To identify, among 12 crystals of space group Pm that contain phosphorus, a crystal with an estimated Vickers hardness of 6.02 GPa to within 0.20 GPa, PET-MAD-S 1.6 calculations in UPET are carried out for one candidate after another.

From earlier work, the bulk modulus is available for each of the candidates, and is collected in the following table.

```
candidate      bulk modulus (GPa)
GaIn3P4                      67.7
AlIn5As5P                    58.9
Ga6Sb3AsP2                   58.9
In2AsP                       60.2
Al2GaIn2B3P8                 95.4
Al6Sb2AsP3                   65.5
AlGaIn2P4                    72.1
AlGa5As3PN2                  90.1
Ga3In3Sb5P                   47.9
Al2In8SbAs3P6                61.7
Al6SbAs2P3                   68.7
Al7GaP8                      81.4
```

For crystals of space group Pm that contain phosphorus, previous results indicate that the estimated Vickers hardness tends to be higher when the bulk modulus is higher. This tendency informs which candidate is tried.

We begin with Al2In8SbAs3P6, which gives 4.38 GPa.

Being too low, the result points towards a higher bulk modulus. The choice falls on Al7GaP8 (81.4 GPa), which gives 7.28 GPa.

The two most recent results, taken as lying on a straight line, indicate a bulk modulus of approximately 72.8 GPa. AlGaIn2P4, with 72.1 GPa, is closest to this and yields 5.83 GPa.

As the value lies within the tolerance of the target, this crystal is the one sought, found after three runs.